At which biaxial strain in the (10-10) plane does the volume per atom of Al3SbAs2 (P3m1) reach 25.326 Å³, within 0.030 Å³? We answer this with a series of r2SCAN+rVV10 calculations in VASP. Runs were possible at 0, +0.5, +1 and +1.5 % and at no other settings, which limits the question to these points.

A first calculation at 0 % gives 24.834 Å³. The value so far was too low. Because stretching a crystal usually gives it more volume, the next run used +1 %, which gave 25.172 Å³. The straight line through the two latest points crosses the target at about +1.46 %, and the nearest available setting, +1.5 %, yields 25.343 Å³. That is close enough to the target of 25.326 Å³, and the search is complete after three runs.